**Finding a target effective electron mass among crystals that contain arsenic**

We calculate the effective electron mass of 11 crystals that contain arsenic one after another, with r2SCAN in the unnamed code, until one lands within 0.02 mₑ of 0.37 mₑ. Earlier calculations supply the band gaps listed here for all candidates.

| candidate | structure | band gap (eV) |
|---|---|---|
| Al3GaAs2P2 | P-1 | 0.653 |
| Ga3In2AsN4 | P1 | 0.588 |
| AlGa2AsN2 | C222_1 | 1.336 |
| LiWAsO6 | Imma | 2.914 |
| AlIn5As2P4 | Cm | 1.087 |
| MgBeSi2As4 | I-4 | 1.476 |
| Ga5As4P | Imm2 | 1.198 |
| Al5Sb2As3 | Imm2 | 1.056 |
| K3As5O9 | P31m | 3.515 |
| LaAl2AsO6 | R32 | 1.261 |
| In3As2P | Cmc2_1 | 0.449 |

For crystals that contain arsenic, earlier results link a larger band gap to a larger effective electron mass in most cases. The search uses this to pick candidates.

The candidate Al3GaAs2P2 goes first and gives 0.26 mₑ. That is too low, so the next candidate has a larger band gap: AlIn5As2P4, at 1.087 eV. It gives 0.08 mₑ. The result for AlIn5As2P4 breaks the expected trend and moves away from the target, so more than the band gap counts. Since the value is too low, we choose MgBeSi2As4, whose band gap is larger at 1.476 eV. Its result is 0.38 mₑ. That is within the tolerance, so this crystal is the one sought. The search stops here.